Among 13 crystals that contain germanium, which one has a formation energy of -0.676 eV/atom, within 0.050 eV/atom? I find out with PBE calculations in VASP, one crystal at a time. Before starting, I list the volume per atom of the candidates, which earlier calculations have already provided.

```
candidate   structure  volume per atom (Å³)
Er2Cr3Ge         Ama2                  17.5
DyMn4Ge8       I4/mmm                  15.9
Si7Ge3C4           Cm                  14.4
GePb8C           Imm2                  35.8
Si2GeN4         I-42d                  10.3
Si4GeSn3        Pm-3m                  21.6
Ge2SnC2           R3m                  15.8
Pr6Fe16Ge7      Fm-3m                  16.5
Zr2HfGeO8         I-4                  11.2
PdPtGe2        P2_1/c                  16.8
NiRuGe4          R-3m                  16.6
YbNi2SiGe        I4mm                  15.8
Al4Ni15Ge      P4/mmm                  11.3
```

I choose the candidates using a trend from earlier results: among crystals that contain germanium, the formation energy is mostly higher where the volume per atom is larger. My first calculation is for Pr6Fe16Ge7, which gives -0.169 eV/atom. Since the value is too high, I move to Si7Ge3C4, whose volume per atom is smaller at 14.4 Å³. The result is 0.183 eV/atom. With Si7Ge3C4 I am further from the target than before, against the rule of thumb. Volume per atom is not all that matters here, and I keep searching. I need a lower value, so I go to a crystal with a smaller volume per atom. For Si2GeN4, with 10.3 Å³, I get -0.663 eV/atom. This is the crystal I was after, which ends the search.